### Which strain along [100] under uniaxial stress gives Cu3AuGe4 (P2/m) the mean nearest-neighbour distance we want

This search looks for the strain along [100] under uniaxial stress that gives Cu3AuGe4 (P2/m) a mean nearest-neighbour distance of 2.461 Å, within 0.002 Å. All runs use PBEsol in VASP. The available settings are -3, -1.5, 0, +1.5 and +3 %, and no others can be run.

We start at 0 % and get 2.487 Å. Given that stretching a crystal usually moves its atoms apart, and with the last value too high, the search moves on to -1.5 %. That run gives 2.474 Å. A linear estimate from the last two runs gives about -3.0 %. The nearest setting we can use is -3 %, and it gives 2.460 Å. This is close enough to 2.461 Å: -3 % gives 2.460 Å. That makes three runs altogether.